Runs with PBE in the unnamed code determine at which strain along [010] under uniaxial stress the volume per atom of BaSrHfSnO6 (Pmmm) comes to 14.38 Å³, within 0.01 Å³. The available settings are limited to -1.6, -0.8, 0, +0.8 and +1.6 %.

The search starts at +1.6 %, with a result of 14.50 Å³. The value so far is too high. Since stretching a crystal usually gives it more volume, the next run uses +0.8 %, which gives 14.44 Å³.

Taking the last two runs as a straight line, the target falls at about 0.00 %. The closest setting available, 0 %, yields 14.38 Å³. This is within the tolerance. The search is complete after three runs.